Finding the biaxial strain in the (001) plane that gives Ni3IrSi3Ge (Pm) a specified strain normal to the plane

For Ni3IrSi3Ge (Pm), the biaxial strain in the (001) plane is sought at which the strain normal to the plane equals −0.693 % within a tolerance of 0.200 %. The calculations are done with PBEsol in GPAW 26.7.0. Only the settings -1.5, -0.75, +0.75 and +1.5 % are available for the runs.

The search begins at −1.5 %, where the result is 1.585 %. The current value is too high. It is known that a crystal that is stretched in a plane usually gets thinner across it, so the search continues with −0.75 %, which yields 0.784 %.

The straight line through the two most recent results meets the target at roughly +0.63 %. At +0.75 %, the nearest setting available, the result is −0.760 %. This result is acceptable within the tolerance, which ends the search.